For WMoN2 (P6_3/mmc), which strain along [0001] under uniaxial stress brings the density to 12.79 g/cm³, within 0.01 g/cm³? We calculate it with PBEsol, using VASP 6.6.1. The settings we can actually compute are -1.5, -0.75, 0, +0.75 and +1.5 %, and no others.

We start at 0 % and get 12.88 g/cm³. The value so far is too high. Since stretching a crystal usually lowers its density, the next setting to try is +1.5 %, and it gives 12.79 g/cm³. That is inside the tolerance. No further runs are needed.